## Matching a target maximum zone-centre phonon frequency without LO shift among crystals of three elements

Among 10 crystals of three elements, we look for a crystal whose maximum zone-centre phonon frequency without LO shift equals 530.9 cm⁻¹ within 40.0 cm⁻¹. Each candidate is calculated in turn with SevenNet-0 in SevenNet 0.13.0. The following table gives the mean nearest-neighbour distance of each candidate as obtained in earlier calculations.

```
candidate,structure,mean nearest-neighbour distance (Å)
EuAlGa3,I4mm,2.713
SnC3O8,C2,1.428
NiCuRu,P3m1,2.510
ScHF,half-Heusler,2.235
NiCu5Sn2,Pmm2,2.623
ZrHf2N2,R3m,2.268
Al4SnO8,C2/m,1.838
MnHI,P6_3/mmc,2.171
SrPtRu,Imma,2.834
BeCu3O4,P-43m,1.771
```

Earlier results for crystals of three elements show that those with a larger mean nearest-neighbour distance mostly have a lower maximum zone-centre phonon frequency without LO shift, and this trend guides the choice among the candidates. The search begins with NiCuRu, which yields 260.2 cm⁻¹. Being below the target, this points to a crystal with a smaller mean nearest-neighbour distance, and ZrHf2N2, at 2.268 Å, yields 557.4 cm⁻¹. This crystal meets the requirement, and no further candidates need checking.